A search by mean nearest-neighbour distance among crystals that contain selenium

The task is to find, among 11 crystals that contain selenium, one with a mean nearest-neighbour distance of 2.7774 Å, within 0.0200 Å. Candidates are calculated one by one with PET-OMat-S in UPET.

Candidates and their known mean atomic mass:

```
candidate     structure  mean atomic mass (u)
Hg5Te4Se            R3m                 159.2
MgCd2Se2S        Cmc2_1                  73.2
Hg3Te2Se           Imm2                 156.0
Al2TeSe4           I4/m                  71.1
Co3Ge2SeS           R3m                  61.9
Pb5Te3Se2          R-3m                 157.7
Mg3HgTe3Se          R3m                  91.9
Be3Pb3Se4S2        P4mm                  85.7
Zn2Hg2Te2SeS       P3m1                 112.3
ZnPb3Se3S           R3m                 119.5
InAgSe2           I-42d                  95.2
```

Among crystals that contain selenium, earlier results link the two properties. When the mean atomic mass is higher, the mean nearest-neighbour distance is mostly larger. The choice follows this.

Al2TeSe4 is calculated first. It gives 2.4926 Å. Since the result is too low, the next candidate has a higher mean atomic mass. This is Zn2Hg2Te2SeS, with 112.3 u. Its result: 2.5450 Å. The value falls short. The choice moves to a higher mean atomic mass: Hg3Te2Se, at 156.0 u. It gives 2.7765 Å. This is the crystal that was sought.